Among 16 crystals of space group Cm, we look for a volume per atom of 22.225 Å³, within 0.800 Å³. One candidate at a time, PET-OMat-S+D3(BJ) calculations in UPET 0.3.1 give the volume per atom. The known mean atomic mass of every candidate appears in the following table.

| candidate | mean atomic mass (u) |
|---|---|
| Sb2Te2Se | 116 |
| InBi2SbTe3Se3 | 127 |
| Cd5PbTeSe2S3 | 96 |
| ZnAlCuSe3 | 65 |
| Sc2AlIn2N5 | 42 |
| GaSb3Te2SeS3 | 87 |
| HfTi3O8 | 38 |
| MnCdTe2 | 106 |
| MgZn2Si3N6 | 27 |
| ScAl2GaIn2N6 | 40 |
| Sc2Te2S | 75 |
| TiSiGeN4 | 29 |
| Ga3InSe4 | 80 |
| Bi4TeSe5 | 136 |
| GaIn4Sb2P3 | 87 |
| In6Te2Se3S | 101 |

For crystals of space group Cm, earlier results link a higher mean atomic mass to a larger volume per atom in most cases, and we pick candidates accordingly.

Our first calculation, for In6Te2Se3S, yields 30.909 Å³. This is too high, so we move to a crystal with a lower mean atomic mass: ZnAlCuSe3, with 65 u. It gives 21.789 Å³. This crystal matches the target of 22.225 Å³, and the search ends.